The ionisation energy of films that contain fluorine: looking for a match

The task is to find, among 10 films that contain fluorine, one whose ionisation energy equals 5.48 eV to within 0.10 eV. Candidates are calculated one after another with PBEsol+D3(BJ), using SIESTA.

The following table gives the mean nearest-neighbour distance for every candidate, taken from earlier calculations.

```
candidate	crystal structure	film	mean nearest-neighbour distance (Å)
KSbF6(001)	Fm-3m	13.6 Å	2.01
SrF2(111)	fluorite	16.6 Å	2.47
RbKF2(001)	–	11 Å, K at the surface	2.66
LaAgF4(11-20)	R-3m	8.3 Å	2.33
LuOF(0001)	R-3m	6.2 Å	2.24
RbF(001)	rock salt	16.8 Å	2.74
ZnHgF4(100)	Cmmm	14.0 Å	2.07
RbLaF4(11-20)	R-3m	4.2 Å	2.35
RbAgF2(001)	–	11 Å, Ag at the surface	2.48
LaOF(0001)	R-3m	13.4 Å	2.43
```

Among films that contain fluorine, previous calculations indicate that a larger mean nearest-neighbour distance usually goes with a lower ionisation energy. This trend informs which candidate to examine next.

1. The first calculation, for RbKF2(001), yields 5.85 eV.
2. Too high, then. Moving to a larger mean nearest-neighbour distance leads to RbF(001) (2.74 Å), for which the calculation returns 5.41 eV.

This crystal fulfils the requirement, and no further candidates need to be examined.